The question addressed is which strain along [001] under uniaxial stress gives ZrTi7N4 (Amm2) a mean nearest-neighbour distance of 2.074 Å to within 0.001 Å. The answer comes from a series of PBE calculations in the unnamed code. Calculations are limited to a fixed set of settings, namely -3, -2, -1 and 0 %.

A first calculation at 0 % yields 2.079 Å.

The latest result is too high. The next setting is taken from the side indicated by the fact that stretching a crystal usually moves its atoms apart, so the search proceeds to -1 %, where the value is 2.074 Å.

This meets the target within the allowed tolerance, and the search ends with two runs in total.